Which of 12 crystals of space group P-6 has a maximum zone-centre phonon frequency without LO shift of 243 cm⁻¹, within 20 cm⁻¹? I calculate the maximum zone-centre phonon frequency without LO shift with PET-OMat-S in UPET, one candidate at a time.

From earlier calculations I already know the mean nearest-neighbour distance of each candidate:

| candidate | mean nearest-neighbour distance (Å) |
|---|---|
| Zr3Si3N8 | 1.844 |
| Zr6SiSnB | 2.713 |
| ZrTa2Nb2WN6 | 2.088 |
| Ta2RuN3 | 2.057 |
| CdW6PbSe6 | 2.751 |
| TaAlN2 | 2.027 |
| Ir3Mo3SiGe2 | 2.452 |
| Ti6SiSnB | 2.523 |
| Hf6SiSnB | 2.668 |
| Ru4GePb | 2.511 |
| TiPt6Si2 | 2.518 |
| V3Al3N8 | 1.796 |

Within crystals of space group P-6, the earlier data show that a larger mean nearest-neighbour distance usually means a lower maximum zone-centre phonon frequency without LO shift. This guides which crystal I look at next. For Ir3Mo3SiGe2, the first crystal I calculate, the result is 431 cm⁻¹. Since the value is too high, I choose a crystal with a larger mean nearest-neighbour distance, namely Zr6SiSnB at 2.713 Å. Its result is 480 cm⁻¹. For Zr6SiSnB the result went against the rule of thumb and away from the target. This tells me that more than the mean nearest-neighbour distance matters, and I go on with the search. Since the value is too high, I choose a crystal with a larger mean nearest-neighbour distance, namely CdW6PbSe6 at 2.751 Å. Its result is 229 cm⁻¹. This is the crystal I was looking for, so the search ends here.